Choosing one of the crystals of space group P-4m2 by its band gap

Among 14 crystals of space group P-4m2, I searched for the one whose band gap is 0.77 eV, with a tolerance of 0.07 eV. I calculated the band gap for each candidate in turn using PBE in ABINIT 10.8.3. I started from earlier calculations of the volume per atom, which I collected for all candidates in this table:

<table>
<tr><th>candidate</th><th>volume per atom (Å³)</th></tr>
<tr><td>YTaO4</td><td>11.639</td></tr>
<tr><td>Al3GaSb2P2</td><td>25.084</td></tr>
<tr><td>In2AsP</td><td>28.027</td></tr>
<tr><td>GaAlP2</td><td>20.908</td></tr>
<tr><td>GaAlSb2</td><td>30.070</td></tr>
<tr><td>In2SbP</td><td>31.293</td></tr>
<tr><td>ScInSnC2</td><td>21.137</td></tr>
<tr><td>AlInAs2</td><td>26.312</td></tr>
<tr><td>HgZnTe2</td><td>33.093</td></tr>
<tr><td>GaIn3As2P2</td><td>26.563</td></tr>
<tr><td>ZrSnC2</td><td>16.688</td></tr>
<tr><td>GaAlAs2</td><td>23.640</td></tr>
<tr><td>GaInAs2</td><td>26.608</td></tr>
<tr><td>GaInP2</td><td>23.616</td></tr>
</table>

I chose the next candidate based on earlier results for crystals of space group P-4m2, where a larger volume per atom usually comes with a smaller band gap.

My first calculation was for HgZnTe2, with a result of 0.00 eV. Since the result was below the target, I moved to a smaller volume per atom and tried GaIn3As2P2 (26.563 Å³), which gave 0.00 eV. Because the result was too low, I looked for a smaller volume per atom and chose GaAlP2 at 20.908 Å³. I got 1.63 eV. A straight line through the last two results puts the target at a volume per atom of about 23.892 Å³. Of the candidates left, GaAlAs2 (23.640 Å³) comes nearest, and it gave 0.85 eV. Because the result was too high, I looked for a larger volume per atom and chose Al3GaSb2P2 at 25.084 Å³. I got 0.80 eV. That meets the target of 0.77 eV within the tolerance, so this is the crystal I wanted, found after five runs.